# A target band gap among crystals that contain aluminium

Among 15 crystals that contain aluminium, we look for one with a band gap of 3.75 eV, to within 0.10 eV. Candidates are calculated one after another with RPBE in SIESTA. The structures used here are those relaxed with PBEsol. For each candidate, the mean atomic mass is already available:

```
candidate,mean atomic mass (u)
Sc3AlN4 (Cmmm),27
Al5GaP6 (P3m1),33
MnAlFeNi (F-43m),49
Ti2Al3IrRu4 (P4mm),77
Al5GaN6 (P3m1),24
Sc2Al3In3O12 (R3),35
YAlIn2N4 (P3m1),50
Al5In2As7 (I-4m2),64
AlRuBi2O6 (R-3),64
Sc3Ta3Al2N2 (Amm2),76
ScAl2GaO6 (Pm),26
Al2CdSiO6 (P-6m2),29
Al2Ga5As6N (Cm),62
AlGaIn4Sb6 (P3m1),107
AlInO3 (R3c),38
```

Within crystals that contain aluminium, earlier results show that candidates with a higher mean atomic mass mostly have a smaller band gap. The next candidate is chosen accordingly.

First candidate: AlRuBi2O6, with 0.00 eV. Too low, so a lower mean atomic mass is chosen: Al5GaN6, at 24 u. Result: 3.69 eV. The tolerance is met, and the search ends with this crystal.